The question was at which strain along [11-20] under uniaxial stress the effective hole mass of Ga4TeSe3 (P3m1) would reach 0.25 mₑ, within 0.01 mₑ. Calculations with PBE+D3(BJ) in VASP were used to answer it. Calculations could be performed at -2.4, 0, +1.2 and +2.4 %, and at these settings alone.

A first run was made at 0 %. It gave 0.16 mₑ. As the result lay below the target and the direction was not yet known, a second run was made at +2.4 %. This gave 0.11 mₑ. Since the last step had gone in the wrong direction, −2.4 %, on the other side, was taken next. It gave 0.25 mₑ. This lay within the tolerance of the target, and the search ended there after three runs.